# On the pressure required for a given density of SrTiO3 (cubic perovskite)

The aim is to find the pressure at which the density of SrTiO3 (cubic perovskite) equals 5.193 g/cm³, within a tolerance of 0.008 g/cm³. The calculations use WC in SIESTA 5.4.2. The set of settings at which calculations were possible is limited to 0, 2, 4 and 6 GPa.

A first run is made at 0 GPa, giving 5.140 g/cm³.

The search has so far produced a value that is too low. As pressure raises the density, the next run is made at 2 GPa, which returns 5.193 g/cm³. This value meets the target of 5.193 g/cm³ within the tolerance, so no further runs are required.